Choosing the biaxial strain in the (001) plane to tune the density of Si11Sn (C222)

Question: which biaxial strain in the (001) plane gives Si11Sn (C222) a density of 3.687 g/cm³, to within 0.008 g/cm³? Runs with VASP 6.6.1 at the r2SCAN level settle it. The possible settings are -1.5, -0.75, 0, +0.75 and +1.5 %, and no others.

Starting at 0 %, we obtain 3.630 g/cm³.

The current value is too low. Stretching a crystal usually lowers its density, so -0.75 % is the next choice, and it gives 3.671 g/cm³.

Right direction, too short a step. Going on to -1.5 % gives 3.712 g/cm³.

Between the neighbouring settings -1.5 % and -0.75 % the result passes 3.687 g/cm³, but neither lies within tolerance. The best available is -0.75 %, giving 3.671 g/cm³. A linear estimate places the target at about -1.04 %.